To find at which isotropic strain the volume per atom of BP (P6_422) comes to 10.8 Å³, within 0.1 Å³, we ran calculations with PBEsol in the unnamed plane-wave code. Calculations can be run only at the following settings: -1.32, -0.7, 0, +0.51 and +2.32 %.

The first run, at 0 %, gives 10.6 Å³.

With the result too low, the choice of the next setting follows from the fact that a stretched lattice has more volume per atom. Running +0.51 % gives 10.8 Å³.

This meets the tolerance, and no further runs are needed.